## Biaxial strain in the (110) plane as a control on the density of KTaO3 (cubic perovskite)

Using PBEsol in GPAW, we look for the biaxial strain in the (110) plane that brings the density of KTaO3 (cubic perovskite) to 6.81 g/cm³, allowing a tolerance of 0.02 g/cm³. Calculations are available only at the following settings: -2, -1, 0, +1 and +2 %.

A first calculation at 0 % gives a value of 7.00 g/cm³. The current value is too high, and the physics offers a clear guide here: stretching a crystal usually lowers its density. Following this, the search turns to +1 %, where the value is 6.91 g/cm³. The last two runs, joined by a straight line, point to roughly +2.1 %. At +2 %, the closest setting available, the value is 6.82 g/cm³. The value falls within the tolerance, and the search stops here, having used three runs.